Using CHGNet 0.3.0 in the chgnet package, I look for the pressure at which the volume per atom of ScGaO3 (R3c) equals 10.50 Å³, within 0.03 Å³. You can choose among 0, 2.5, 5, 7.5 and 10 GPa, since these are the settings at which runs can be done.

At 0 GPa, the first result is 10.96 Å³.

The current result is too high. I use the fact that pressure lowers the volume per atom to choose the side, and run 2.5 GPa. The result is 10.78 Å³.

A straight line through the last two runs reaches the target at about 6.4 GPa. The nearest setting available is 7.5 GPa, and it gives 10.50 Å³.

That is within the tolerance, which ends the search.